At which share of Mg replaced by Zn does the density of Mg2Si (antifluorite) come to 5.1 g/cm³, within 0.1 g/cm³? This question is addressed by PBEsol calculations performed with the unnamed plane-wave code. No settings other than 0, 25, 50, 87.5 and 100 % were included in the calculations.

An initial run at 50 % yields 3.5 g/cm³. This falls short of the target, and a single run does not indicate the direction of change, so a second run is performed at 0 %, giving 2.0 g/cm³. Since the last step led away from the target, the search moves to the other side, at 100 %, where the value is 5.4 g/cm³. The last two runs, joined by a straight line, indicate a setting of about 91 %. The nearest available choice is 87.5 %, returning 4.9 g/cm³. The target of 5.1 g/cm³ lies between the results for the adjacent settings 87.5 % and 100 %, yet neither falls within the tolerance. The closer of the two is 87.5 %, at 4.9 g/cm³, and linear interpolation places the target at approximately 92 %.

For reference, the complete set of runs is given below in order of execution.

| share replaced (%) | density (g/cm³) |
|---|---|
| 50 | 3.5 |
| 0 | 2.0 |
| 100 | 5.4 |
| 87.5 | 4.9 |